# Locating a target maximum zone-centre phonon frequency without LO shift within a set of crystals of the CsCl type

The aim was to identify, among 9 crystals of the CsCl type, a crystal whose maximum zone-centre phonon frequency without LO shift is 339.99 cm⁻¹ to within 6.00 cm⁻¹, with each candidate calculated in turn by SevenNet-l3i5 in SevenNet 0.13.0. For each candidate, the table below gives the volume per atom obtained in earlier calculations.

```
candidate,volume per atom (Å³)
MnHg,18.5
NbMo,17.1
AlFe,11.8
AlCu,13.3
TiFe,12.9
ZrHf,22.6
AlRh,13.6
AlIr,13.7
TiRu,14.7
```

Earlier results for crystals of the CsCl type show that those with a larger volume per atom mostly have a lower maximum zone-centre phonon frequency without LO shift. This guides the choice among the candidates. For the first candidate, AlIr, the calculation gives 257.94 cm⁻¹. Since the result falls short of the target, we moved to a smaller volume per atom and calculated AlFe (11.8 Å³), obtaining 337.95 cm⁻¹. The search therefore ends with this crystal, which is the one that was sought.